Which of 10 crystals that contain tin has a band gap of 0.476 eV within 0.100 eV? Candidates are calculated one at a time with SCAN in GPAW. The crystal structures were relaxed beforehand with a different method, PBEsol. Each candidate's mean atomic mass is available in advance, as listed:

```
candidate      structure  mean atomic mass (u)
CoCu2SnS4          I-42m                  54.1
NbCoSn      half-Heusler                  90.2
Li8SnO6              R-3                  18.0
In2Ag2SnSb         P-4m2                 114.3
GeSnS2              R-3m                  63.9
Si2GeSnSe8            P2                  73.3
HfSnO4              Cmmm                  60.2
Ge3Sn               P3m1                  84.1
Ge3Sn4              C2/m                  99.0
SnSiO4              Cmmm                  35.1
```

For crystals that contain tin, earlier results show that those with a higher mean atomic mass mostly have a smaller band gap. The next candidate is chosen on this basis. The first candidate is Si2GeSnSe8, with a band gap of 1.533 eV. The last value is too high. Moving to a higher mean atomic mass, the next candidate is NbCoSn, with 90.2 u. It gives 1.198 eV. The result is above the target, so the next candidate has a higher mean atomic mass: Ge3Sn4, at 99.0 u. It gives 0.000 eV. After three runs, the search ends with no crystal found. On the evidence and the guiding rule, the required mean atomic mass lies between 90.2 u and 99.0 u, and no remaining candidate has a mean atomic mass in that range. The nearest value obtained was that of Ge3Sn4, 0.000 eV.